### Tuning the maximum zone-centre phonon frequency without LO shift of YSc2N3 (I4/mmm) by biaxial strain in the (001) plane

Calculations with PBEsol in VASP are used to determine the biaxial strain in the (001) plane at which YSc2N3 (I4/mmm) has a maximum zone-centre phonon frequency without LO shift of 589.31 cm⁻¹, within 0.60 cm⁻¹. Runs can be carried out at 0, +0.8, +1.6 and +2.4 %, and at no other settings.

The first run, at 0 %, gives 585.39 cm⁻¹.

Because the opening run at the extreme end of the range already produced a value below the target, the search could move in one direction only. At +0.8 % the result was 589.68 cm⁻¹.

Since the target of 589.31 cm⁻¹ is met within the tolerance, the search stops here.